To find the thickness of a film with (10-10) faces that brings the band gap of MgS (wurtzite) to 3.159 eV, within a tolerance of 0.003 eV, a sequence of LDA calculations was run with GPAW 26.7.0. In practice this question can only be addressed at 3.5, 7, 10.5 and 13.9 Å, since these are the only settings at which runs are possible.

The first run, at 3.5 Å, gives 3.532 eV. A value that is too high at the very end of the range leaves only the settings on one side to be tried, and the search accordingly moved to 7 Å, where the result was 3.250 eV.

Moving in the right direction without yet reaching the target, the search proceeds to 13.9 Å, where the result is 3.150 eV. With the target enclosed by the values at 7 Å and 13.9 Å, a run at the intermediate setting 10.5 Å follows, giving 3.158 eV. The result is therefore close enough to the target, and the search concluded after four runs.